The task is to determine the thickness of a film with (001) faces that brings the density of states near the Fermi level of BaSi (Cmcm) to 0.88 states/eV per atom, allowing a deviation of 0.02 states/eV per atom. Each run is a PBE calculation in CP2K 2026.2. The geometries used here come from an earlier relaxation with PBEsol. Consider only 4.1, 6.1, 8.2 and 10.2 Å, since runs at any other setting are not possible here.

Start with 6.1 Å. The result is 1.09 states/eV per atom.

Since the value is too high and one run does not fix the direction, a second point is taken at 8.2 Å. It gives 0.89 states/eV per atom. The value is accepted. In total, two runs were made.